Using PBEsol in the unnamed plane-wave code, we search for the biaxial strain in the (001) plane at which the density of Hf2Ge (I4/mcm) equals 12.458 g/cm³ within 0.040 g/cm³. At present, runs can be done only at -2.4, -1.2, 0, +1.2 and +2.4 %.

The first result, at −1.2 %, is 12.884 g/cm³. So far the result is too high, and stretching a crystal usually lowers its density. The search therefore moves to 0 %, giving 12.662 g/cm³.

A straight line through the last two runs reaches the target at about +1.1 %. The nearest available setting, +1.2 %, gives 12.441 g/cm³. That lies within tolerance of the target of 12.458 g/cm³. The search ends after three runs.